We seek the strain along [0001] under uniaxial stress at which Ga2In2SbAs3 (R3m) attains a density of 5.467 g/cm³, within 0.004 g/cm³, using PBEsol calculations in VASP 6.6.1. Calculations are, however, available only at -1.5, -0.75, 0, +0.75 and +1.5 %, so the answer must be drawn from these settings alone.

Starting at 0 %, one obtains 5.513 g/cm³. Because stretching a crystal usually lowers its density, a value that is too high indicates which side of the range to explore. The next run, at +0.75 %, yields 5.490 g/cm³. Taking the last two results to lie on a straight line gives an estimate of about +1.50 %, and the run is made at the nearest available setting, +1.5 %. It gives 5.468 g/cm³. The result lies within the tolerance, so no further runs are needed.